Target: mean nearest-neighbour distance of CrAgS2 (R3m) equal to 2.4103 Å, within 0.0006 Å. The strain along [0001] under uniaxial stress needed is found from PET-OMat-S calculations in UPET. No settings other than -2, -1, 0, +1 and +2 % can be run.

The first run is made at 0 %. Result: 2.4158 Å. Because stretching a crystal usually moves its atoms apart, and the value obtained so far is too high, the search was moved to -2 %. This run gave 2.4105 Å. This is within the tolerance, and the search ends.